Reaching a chosen volume per atom in CeO2 (fluorite) by adjusting strain along [111] under uniaxial stress

The question here concerns CeO2 (fluorite): what strain along [111] under uniaxial stress brings its volume per atom to 13.436 Å³, give or take 0.010 Å³? Calculations with r2SCAN, carried out in VASP, provide the answer. A run is possible at each of 0, +1.5, +3 and +4.5 %, and these are the only settings we can use.

A first calculation at +3 % returns 13.503 Å³.

The result up to this point is too high. It is known that stretching a crystal usually gives it more volume, so the setting has to be shifted accordingly, and with +1.5 % the calculation gives 13.437 Å³.

With this result inside the tolerance, the search stops, having taken two runs in total.